# In-plane stress of GeSn (zinc blende) as a function of biaxial strain in the (001) plane

This memo describes a search for the biaxial strain in the (001) plane at which GeSn (zinc blende) has an in-plane stress of 1.3 GPa, with a tolerance of 0.2 GPa. The calculations use r2SCAN in VASP. Only the following settings can be evaluated: -1.6, -0.8, +0.8 and +1.6 %.

The search begins at -1.6 %, which gives -1.6 GPa.

The value so far is too low. Since more stretching needs more tensile stress, the next run uses +0.8 %, which gives 0.7 GPa.

From a straight line through the previous two points, the target should be reached at roughly +1.43 %. The next run, at +1.6 %, gives 1.4 GPa.

This is within the tolerance of the target, and the search ends.